A search of crystals of three elements for a chosen maximum zone-centre phonon frequency without LO shift

Calculations with SevenNet-l3i5 in SevenNet 0.13.0 are used, one candidate at a time, to find which of 15 crystals of three elements reaches a maximum zone-centre phonon frequency without LO shift of 458.50 cm⁻¹, allowing 20.00 cm⁻¹. What is known beforehand is the mean atomic mass of each candidate, as given below.

```
candidate             mean atomic mass (u)
TiNiSi4 (Amm2)                        36.5
FeRuS4 (P2/m)                         47.5
TiAl2Mo (Amm2)                        49.4
SrNb2C2 (P2/m)                        59.5
TiNb2N3 (P-3m1)                       45.9
HfMo2C3 (P-3m1)                       67.7
Li2MnN2 (P-3m1)                       19.4
Ag3SF2 (Immm)                         65.6
BaAl4Si3 (P4/mmm)                     41.2
CoNiCu4 (R-3m)                        62.0
CuAg2Sb (Pmm2)                       100.3
MgZnBr4 (Cmmm)                        68.2
VNiSi (half-Heusler)                  45.9
TiCo4Mo (F-43m)                       63.3
TaWGe (I4mm)                         145.8
```

Within crystals of three elements, previous results suggest that a higher mean atomic mass usually comes with a lower maximum zone-centre phonon frequency without LO shift, so the mean atomic mass serves as a guide.

The crystal FeRuS4 comes first, and its maximum zone-centre phonon frequency without LO shift turns out to be 432.52 cm⁻¹. The value is too low, which points to a lower mean atomic mass. The next choice, BaAl4Si3 at 41.2 u, yields 309.13 cm⁻¹. The result for BaAl4Si3 moved away from the target, against the rule of thumb, so the mean atomic mass is clearly not all that counts. The search continues nonetheless. Since the result lies below the target, the next candidate should have a lower mean atomic mass. The crystal Li2MnN2, with 19.4 u, gives 632.75 cm⁻¹. The last two results, taken on a straight line, point to a mean atomic mass of about 31.1 u, so TiNiSi4 is chosen, whose mean atomic mass of 36.5 u is closest among those left. It gives 450.60 cm⁻¹. With this the result falls inside the tolerance, which identifies the crystal that was looked for.